Here we search 9 crystals of space group Fm-3m that contain chlorine for a band gap of 2.15 eV, allowing 0.10 eV either way. Every calculation is an r2SCAN run in VASP 6.6.1, made for one candidate before moving on.

For each candidate the mean nearest-neighbour distance has been calculated before, and the values are listed in the table.

```json
[
  {"candidate": "Rb2NaSbCl6", "mean nearest-neighbour distance (Å)": 2.8664},
  {"candidate": "TiSnCl6", "mean nearest-neighbour distance (Å)": 2.4041},
  {"candidate": "Tl2WCl6", "mean nearest-neighbour distance (Å)": 2.6112},
  {"candidate": "K2YAuCl6", "mean nearest-neighbour distance (Å)": 2.8479},
  {"candidate": "K3BiCl6", "mean nearest-neighbour distance (Å)": 2.9697},
  {"candidate": "Cs3BiCl6", "mean nearest-neighbour distance (Å)": 3.0538},
  {"candidate": "Cs2AgSbCl6", "mean nearest-neighbour distance (Å)": 2.8808},
  {"candidate": "Rb3BiCl6", "mean nearest-neighbour distance (Å)": 3.0071},
  {"candidate": "K2AgBiCl6", "mean nearest-neighbour distance (Å)": 2.8850}
]
```

Earlier results for crystals of space group Fm-3m that contain chlorine show that those with a larger mean nearest-neighbour distance mostly have a larger band gap. We use this to guide the choice.

We begin with Tl2WCl6, and its band gap is found to be 0.00 eV. To bring the value up, we move to Cs2AgSbCl6, whose mean nearest-neighbour distance of 2.8808 Å is larger. Its result is 1.62 eV. Drawing a straight line through the two most recent results, we expect the target near a mean nearest-neighbour distance of 2.9690 Å. The closest remaining candidate is K3BiCl6, at 2.9697 Å, which yields 4.49 eV. A straight line through the last two results puts the target at a mean nearest-neighbour distance of about 2.8972 Å. Of the candidates left, K2AgBiCl6 (2.8850 Å) comes nearest, and it gives 2.13 eV. This is the crystal we were looking for, so the search ends here.